Here the pressure is varied until the band gap of GaCuSe2 (chalcopyrite) lies within 0.02 eV of 0.27 eV. Every run uses LDA and the unnamed program. It should be borne in mind that the computations are limited to 0, 0.9, 2.1, 4.5 and 9 GPa.

Starting at 0 GPa, the result is 0.17 eV. With the first run made at a limit of the range and its value too low, settings on only one side are left for consideration. 2.1 GPa is selected next. The result is 0.28 eV. The value is now close enough to 0.27 eV, and no further runs are needed. Interpolated between the runs, the setting for exactly 0.27 eV comes out at about 1.909 GPa.